The question addressed here is at which thickness of a film with (11-20) faces the ionisation energy of Zn4TeSe2S (P3m1) reaches 5.8 eV, within 0.1 eV, and it is answered by r2SCAN+rVV10 calculations in VASP 6.6.1. Before these calculations were carried out, the crystal structures had been relaxed with a different method, PBE. Calculations are available only at 4.1, 6.1, 8.2 and 10.2 Å, so the answer can be given only in terms of these settings.

The search begins at 6.1 Å, where the calculation yields 6.0 eV. The value lies above the target, but one run alone cannot show which way to go, and a second run at 4.1 Å therefore follows. It gives 6.2 eV. The direction of the last step was wrong, and the search accordingly moves to 8.2 Å, on the other side, where the result is 5.8 eV. This lies within the tolerance of the target, and the search therefore ends here.